# Screening point defects in crystals that contain antimony for a target change in volume per atom

Which of 13 point defects in crystals that contain antimony has a change in volume per atom of -5.3 %, within 0.2 %? I calculate the change in volume per atom with PBEsol in VASP, one candidate at a time. The distance to the site's neighbours of each candidate is known from earlier calculations and is listed below.

| candidate | crystal structure | defect | mean distance to neighbours (Å) |
|---|---|---|---|
| Cd6SnSb | P4/mmm | 8.33% Pb | 3.2319 |
| AlGaIn2Sb4 | R3m | Zn-doped, cell of 32 atoms | 2.6380 |
| In5SbAs4 | R3m | 6.67% Mg | 2.6112 |
| MgSnSb2 | R3m | In-doped, cell of 28 atoms | 2.8794 |
| Al5Sb2As2P | Cm | Te-doped, cell of 30 atoms | 2.7187 |
| ZnSnSb2 | I-42d | Ga-doped, cell of 32 atoms | 2.6609 |
| Al4SbAs3 | Cm | Si-doped, +1.2% biaxial strain in the (10-10) plane, cell of 32 atoms | 2.5156 |
| Al3Sb2P | Imm2 | Sn-doped, cell of 30 atoms | 2.6365 |
| Nb6AlSb | Pm-3 | 25% Pb | 2.9844 |
| Na6HgSb | P-6m2 | Sn-doped, cell of 48 atoms | 3.3699 |
| SbSeBr | Pnma | I-doped, cell of 24 atoms | 3.1286 |
| Al2GaInSb4 | P222 | 16.7% Cd | 2.9901 |
| HgGeSb2 | R3m | 12.5% Si | 2.5040 |

Earlier results for point defects in crystals that contain antimony show that those with a larger distance to the site's neighbours mostly have a larger change in volume per atom. I use this to choose the next candidate.

I start with Ga-doped ZnSnSb2, which gives -1.7 %.

Too high, so I move to a smaller distance to the site's neighbours and pick Si-doped Al4SbAs3 (2.5156 Å). The result is -0.2 %.

The result for Si-doped Al4SbAs3 moved away from the target, against the rule of thumb, so the distance to the site's neighbours is not all that counts. I continue the search. With the result too high, we chose HgGeSb2 with 12.5% Si, whose distance to the site's neighbours of 2.5040 Å was smaller. Its calculation gave -5.2 %.

This crystal meets the target, and I end the search.